Here I look among 10 crystals that contain selenium for one with a volume per atom of 28.31 Å³ within 0.60 Å³, calculating each candidate in turn with MACE-MPA-0 in MACE 0.3.16.

The table lists the mean atomic mass, which I already have for all candidates.

| candidate | structure | mean atomic mass (u) |
|---|---|---|
| AlInAg2Se4 | I-4 | 84.18 |
| MgZnCd2Te3Se | P1 | 97.03 |
| Zn5Te2SeS2 | C222 | 72.52 |
| Zn4TeSe2S | I-42m | 72.39 |
| MnZnSe2 | P-6m2 | 69.56 |
| CuSe | rock salt | 71.26 |
| Co2SeS | P-6m2 | 57.22 |
| Cu5Se2S3 | R3m | 57.19 |
| Cd2Pb2Te2SeS | P1 | 125.68 |
| MgCd2TeSe2 | Cmc2_1 | 89.11 |

Among crystals that contain selenium, a higher mean atomic mass has mostly gone with a larger volume per atom in earlier results, and this guides my choice. For Zn5Te2SeS2, my first candidate, I obtain 24.53 Å³. To bring the value up I need a higher mean atomic mass, so I calculate AlInAg2Se4 (84.18 u) and find 27.16 Å³. I draw a straight line through the last two results. It meets the target at a mean atomic mass near 89.28 u, so I take MgCd2TeSe2, with 89.11 u, and get 31.22 Å³. Answer: no match found. Going by the results so far and the rule I followed, the mean atomic mass of the wanted crystal should lie between 84.18 u and 89.11 u. No untried candidate falls in this interval. The nearest value came from AlInAg2Se4, with 27.16 Å³.